## Setting the band gap of Nb2Pd3Se8 (Pbam): a search over pressure

Nb2Pd3Se8 (Pbam): the pressure is sought at which the band gap equals 0.305 eV within 0.010 eV. Runs use PBEsol in VASP. The available settings are limited to 0, 1.5, 3 and 6 GPa.

First run, at 0 GPa: 0.443 eV.

Run one sat at the edge of the available settings and came out too high. With one side left to search, 1.5 GPa is next. Result: 0.356 eV.

By a linear estimate the target lies at about 2.4 GPa. The next run is at the nearest available setting, 3 GPa: 0.303 eV.

This is within tolerance. The search ends.

The table gives every run in chronological order.

```
pressure (GPa),band gap (eV)
0,0.443
1.5,0.356
3,0.303
```